# Matching a wanted electron affinity among films that contain magnesium

We look among 8 films that contain magnesium for an electron affinity of 3.36 eV, within 0.06 eV. The electron affinity is computed for a single candidate at a time, using PBE+D3(BJ) in VASP 6.6.1. These calculations start from structures that were already relaxed with PBE. The band gap of every candidate is already known from earlier calculations. Here they are.

| candidate | crystal structure | film | band gap (eV) |
|---|---|---|---|
| MgZn2O3(11-20) | P3m1 | 9.8 Å | 1.6 |
| SrMgF4(010) | Cmc2_1 | 22.1 Å | 6.3 |
| MgO(110) | rock salt | 10.5 Å | 2.0 |
| MgCdSe2(11-20) | P3m1 | 8.6 Å | 2.1 |
| MgCdS2(11-20) | P3m1 | 4.1 Å | 2.9 |
| MgSiO3(100) | C2/m | 15.6 Å | 3.1 |
| MgZnO2(10-10) | R-3m | 5.3 Å | 1.0 |
| BaMgAg2O4(001) | – | 9 Å, Mg at the surface | 0.6 |

Among films that contain magnesium, a larger band gap mostly goes with a smaller electron affinity, according to earlier results. The search uses this to pick the next candidate.

1. The search begins with MgCdS2(11-20). The calculation gives 3.52 eV.
2. To bring the value down, we need a larger band gap. MgSiO3(100) has 3.1 eV and gives 3.40 eV.

That matches the target of 3.36 eV. The search ends here, after two runs.